# Finding the pressure that gives In2PI (P3m1) the wanted mean nearest-neighbour distance

Here the target is a mean nearest-neighbour distance of 2.812 Å for In2PI (P3m1), within 0.003 Å, and the quantity we vary is the pressure. Calculations are done with PBE+D3(BJ) in VASP 6.6.1. Keep in mind that calculations are available only at 0, 1.5, 3, 4.5 and 6 GPa, so the answer has to be one of these settings.

The calculation at 0 GPa comes out at 2.861 Å. So far the result is too high. Recall that pressure usually brings the atoms closer together. Following that, we try 3 GPa next and obtain 2.827 Å. Drawing a straight line through the last two results, we expect the target at about 4.3 GPa. The nearest setting we can use is 4.5 GPa, and it gives 2.811 Å. This is within the tolerance, so the search stops here.

To close, the table shows all runs in the order in which they were made.

\begin{tabular}{lr}
\hline
pressure (GPa) & mean nearest-neighbour distance (Å) \\
\hline
0 & 2.861 \\
3 & 2.827 \\
4.5 & 2.811 \\
\hline
\end{tabular}